Which biaxial strain in the (001) plane brings the strain normal to the plane of Ba3Al2Si2 (Immm) to 0.326 %, give or take 0.070 %? The answer comes from PET-OMAD-S calculations in UPET. At present, the runs are limited to -1, -0.5, +0.5 and +1 %.

Starting at +0.5 % gives a value of -0.299 %. So far the result is too low, and a crystal that is stretched in a plane usually gets thinner across it. This points to -0.5 % as the next setting. It gives 0.280 %. Since this lies within the tolerance of the target, no further runs are needed.